Which share of Mg replaced by Zn brings the lattice parameter a of MgWN2 (P6_3/mmc) to 2.8982 Å? We accept results within 0.0004 Å. Each run is done with VASP at the PBEsol level. Runs are only possible at 0, 25, 50, 75 and 100 %.

Run 1 is at 50 % and gives 2.8991 Å. We are above the target. With one point the direction is unclear, so the next run is at 25 %. It yields 2.9022 Å. The direction was wrong. The next run is at 75 %, on the other side, and it gives 2.8982 Å. That is close enough to 2.8982 Å. We stop after three runs.